**Selecting from films that contain cobalt by their densities of states near the Fermi level**

Which of 10 films that contain cobalt has a density of states near the Fermi level of 0.646 states/eV per atom, within 0.030 states/eV per atom? To find out, the density of states near the Fermi level is calculated with PBEsol in GPAW 26.7.0 for one candidate at a time. Values of the mean nearest-neighbour distance, known from earlier calculations, are available for all candidates and are gathered below.

| candidate | crystal structure | film | mean nearest-neighbour distance (Å) |
|---|---|---|---|
| CoSi(110) | CsCl type | 11.7 Å | 2.34 |
| CoRu(111) | – | 8 Å, Ru at the surface | 2.45 |
| CoNi2(0001) | P-3m1 | 12.0 Å | 2.43 |
| CoNiSi(100) | Pnma | 9.8 Å | 2.28 |
| CoNiSi2(001) | P2_1 | 13.3 Å | 2.30 |
| LiCoAs(001) | P4/nmm | 6.1 Å | 2.44 |
| Fe3Co2Ni(100) | Cmmm | 3.8 Å | 2.38 |
| Co2AsI(11-20) | P-6m2 | 5.4 Å | 2.33 |
| CoPd(10-10) | NiAs type | 9.2 Å | 2.51 |
| CoWB(001) | Pnma | 9.8 Å | 2.14 |

Among films that contain cobalt, a larger mean nearest-neighbour distance has mostly gone together with a higher density of states near the Fermi level in earlier results, and the search makes use of this.

A first calculation, for CoNiSi(100), yields a density of states near the Fermi level of 0.953 states/eV per atom.

The result lies above the target. The next candidate therefore has a smaller mean nearest-neighbour distance, namely CoWB(001) at 2.14 Å, and gives 0.651 states/eV per atom.

The crystal sought is therefore this one, found within the tolerance of the target after two runs.